At what share of Nb replaced by Hf does NbMoN2 (P-6m2) get a density of 9.170 g/cm³, within 0.200 g/cm³? Calculations with PBEsol in VASP answer that. Runs were only possible at 0, 33.3, 66.7 and 100 %, so the answer is limited to those points.

I began at 66.7 % and got 10.783 g/cm³. Since the value is too high and a single point gives no direction, I tried 33.3 % next, which gives 9.791 g/cm³. Based on a straight line through the previous two runs, about 12 % should do it. Running at 0 %, the nearest option, gives 8.766 g/cm³. Neither 0 % nor 33.3 % gets within tolerance, although 9.170 g/cm³ lies between their results and no setting sits between them. Best of the two is 0 % with 8.766 g/cm³. Linear interpolation suggests the target corresponds to about 13 %.